We now ask at which strain along [0001] under uniaxial stress the volume per atom of MgB2 (P6/mmm) reaches 9.478 Å³, to within 0.010 Å³, and we answer this with calculations using r2SCAN in the unnamed code. In answering this, we are restricted to the settings at which a run can be made, namely -1.6, -0.8, 0, +0.8 and +1.6 %.

At 0 %, the first calculation gives a value of 9.540 Å³.

We know that stretching a crystal usually gives it more volume. With the current value too high, this points us toward −0.8 %, and the run there gives 9.473 Å³.

That falls within the tolerance, so no further runs are needed, and the search is complete after two runs.

By interpolation between the runs, we can place the exact value of 9.478 Å³ at roughly −0.740 %.